Here we ask which of 9 crystals that contain antimony comes within 0.5 Å³ of a volume per atom of 13.0 Å³. Calculations with LDA in CP2K 2026.2 are run for one candidate after another. Here is the mean atomic mass of each candidate, known before the search begins.

| candidate | structure | mean atomic mass (u) |
|---|---|---|
| GaSb2As3 | P3m1 | 90 |
| Al5SbAs2P2 | R3m | 47 |
| In3SbAsP | P3m1 | 95 |
| B4SbP3 | Amm2 | 32 |
| Al2In2SbN3 | P3m1 | 56 |
| GeSnSb4Te4S4 | Cm | 94 |
| Sc2Al2GaSb5 | Imm2 | 82 |
| Sb2Te2Se | C2/m | 116 |
| Co2Sb2PS | Pm | 71 |

Earlier results for crystals that contain antimony show that those with a higher mean atomic mass mostly have a larger volume per atom as well. We use this to guide the choice among the candidates. The search opens with GaSb2As3, whose calculated volume per atom is 28.2 Å³. The value lies above the target, so we turn to B4SbP3, whose mean atomic mass of 32 u is lower. It comes out at 12.8 Å³. This is the crystal that meets the target, found after two runs.